At what pressure does PtSnSe2S2 (Pm) reach a minimum optical phonon frequency of 94.62 cm⁻¹, within 0.40 cm⁻¹? I addressed this with a series of PBE+D3(BJ) calculations in the unnamed plane-wave code. Calculations can be carried out only at the following settings: 0, 2, 4 and 8 GPa.

The initial calculation at 0 GPa resulted in 91.35 cm⁻¹. My first run, at an end of the range of settings, fell short of the target. With every remaining setting on one side of it, I continued with 2 GPa and obtained 94.45 cm⁻¹. This is close enough to 94.62 cm⁻¹ to fall within the tolerance, so no further runs were needed.